The question here is at which share of Ti replaced by V the density of TiB2 (P6/mmm) reaches 5.240 g/cm³, within 0.030 g/cm³, and we answer it with PBEsol calculations in Quantum ESPRESSO 7.5. What we have to work with is a fixed set of settings, namely 0, 33.3, 66.7 and 100 %.

We start at 66.7 %, which gives 5.020 g/cm³. The value falls short, and with only one point we don't know which way to go. A second run at 0 % gives 4.592 g/cm³. That step went the wrong way, so the next run is at 100 % on the other side, giving 5.241 g/cm³. This lands close enough to 5.240 g/cm³, so we are done after three runs. For exactly 5.240 g/cm³, interpolation between the runs gives about 99.8 %.